# Strain along [1-100] under uniaxial stress required for a target volume per atom in FeCoSi4 (R-3m)

The aim was a volume per atom of 12.646 Å³ for FeCoSi4 (R-3m), with a tolerance of 0.007 Å³, reached by varying the strain along [1-100] under uniaxial stress. All runs were done in GPAW at the PBEsol level. Runs were available for -2.4, -1.2, 0, +1.2 and +2.4 %, and only for these.

The search began at 0 %, which gave 12.710 Å³. It is known that stretching a crystal usually gives it more volume. With the value too high, −1.2 % was chosen next and gave 12.676 Å³. A straight line through the last two runs reached the target at about −2.3 %. The nearest available setting was −2.4 %, which gave 12.643 Å³. The result lay within the tolerance of the target, so no further runs were made.